We go through 16 crystals that contain chlorine one at a time, computing the mean nearest-neighbour distance with PBEsol in Quantum ESPRESSO, until one lands within 0.04 Å of 2.56 Å.

Known beforehand for all candidates, the mean atomic mass is:

```
candidate   structure  mean atomic mass (u)
MgCl2          rutile                  31.7
RbAg3Cl4        Pm-3m                  68.9
ZnBe2Cl6         C222                  32.9
Zn2PCl          P-6m2                  49.3
SrSnPCl           R3m                  68.2
LaClO          P4/nmm                  63.5
RbClO3            R3m                  33.8
Cs2PbCl6        Fm-3m                  76.2
LiGaPdCl6       P-31c                  44.0
Cs5Br4Cl         I4/m                 102.0
CsTaCl3      P6_3/mmc                  84.0
Cd4P6ICl           C2                  66.5
CsRbClF        P4/mmm                  68.2
Cs2GaAuCl6      Fm-3m                  74.5
Ca2AsCl          P3m1                  47.6
RbKPtCl6        F-43m                  59.1
```

Within crystals that contain chlorine, earlier results show that a higher mean atomic mass mostly means a larger mean nearest-neighbour distance. The search relies on this rule for these crystals only.

We start with CsTaCl3 and get 2.72 Å. Above target, so a lower mean atomic mass is next: Cs2PbCl6 (76.2 u) gives 2.79 Å. Cs2PbCl6 goes the wrong way despite its mean atomic mass. The mean atomic mass alone does not decide the outcome, and the search goes on. Since the value is too high, we try LaClO, which has a lower mean atomic mass (63.5 u). Result: 2.61 Å. A straight line through the last two results puts the target at a mean atomic mass of about 60.0 u. Of the candidates left, RbKPtCl6 comes nearest (59.1 u) and gives 2.57 Å. This is the crystal we want, and the search ends.